The task was to find, among 10 crystals of space group P3m1, one whose elastic constant C11 was 67.16 GPa within 3.00 GPa. Candidates were calculated one at a time with PET-OMAD-S in UPET. The volume per atom of each candidate was known from earlier calculations:

```
candidate	volume per atom (Å³)
Ga3In2AuAs6	24.7
Zn3HgTe4	29.6
Cd6Te2SeS3	28.3
Cd2Hg2SeS3	25.9
Zn5CdTe6	29.0
Ga2InBiSb2	31.6
Al6SbAs4P	23.4
YSc2Al3N6	10.2
ZnBeCdTe3	28.0
Si7Ge	20.3
```

Among crystals of space group P3m1, earlier results had shown that the elastic constant C11 was mostly lower where the volume per atom was larger. We used this to pick candidates.

The first candidate was ZnBeCdTe3, with an elastic constant C11 of 74.52 GPa. Too high: the next choice was Cd6Te2SeS3, whose volume per atom was larger at 28.3 Å³. The result was 68.98 GPa. This was the crystal the search had been looking for, found after two runs.